The question was which of 11 crystals that contain magnesium had a volume per atom of 10.749 Å³, within 0.600 Å³. The volume per atom was calculated with PBEsol in ABINIT, one candidate at a time.

Already known for all candidates was the mean atomic mass, as shown in the following table.

| candidate | structure | mean atomic mass (u) |
|---|---|---|
| MgPdSb | half-Heusler | 84.2 |
| MgSe | wurtzite | 51.6 |
| Mg2SeS | P-4m2 | 39.9 |
| Mg7ZnO8 | Cmmm | 22.7 |
| MgAg | CsCl type | 66.1 |
| MgAl3GaCdO8 | R3m | 29.7 |
| Mg2TiGeO6 | R3 | 26.5 |
| MgHfSi | P6_3/mmc | 77.0 |
| MgZnSe2 | P-4m2 | 61.9 |
| Ba2Mg4BiAs3 | Cm | 80.6 |
| MgScGaO4 | Imma | 29.0 |

Earlier results for crystals that contain magnesium had shown that those with a higher mean atomic mass mostly had a larger volume per atom, and this guided the choice.

The first candidate was Mg7ZnO8, whose volume per atom came out at 9.393 Å³. The result fell short of the target, and a candidate with a higher mean atomic mass was chosen, Mg2TiGeO6 at 26.5 u. This gave 9.936 Å³. By a linear estimate through the last two results, the target lay at a mean atomic mass of about 32.2 u. Of those not yet calculated, MgAl3GaCdO8, at 29.7 u, came closest. It gave 10.244 Å³. This result met the target of 10.749 Å³ within the tolerance, so the crystal sought had been identified after three runs.